At what pressure does the mean nearest-neighbour distance of Sn2TeS (P4/mmm) come to 3.048 Å, within a tolerance of 0.004 Å? This is settled by calculations at the MACE-MPA-0 level in MACE 0.3.16. Calculations are, however, available only at 0, 0.5, 1 and 2 GPa, so the answer must be drawn from these settings alone.

The first run, at 0 GPa, gives 3.076 Å. It is known that pressure usually brings the atoms closer together. As the result obtained so far is too high, the search moves accordingly to 1 GPa, where the value is 3.055 Å.

The last step went in the right direction but not far enough, so the next run is at 2 GPa, further on. It gives 3.035 Å. Thus no available setting reproduces the target of 3.048 Å to within the tolerance. It lies between the values obtained for the adjacent settings 1 GPa and 2 GPa. The closer is 1 GPa, with 3.055 Å, and interpolating in a straight line between the two gives about 1.35 GPa.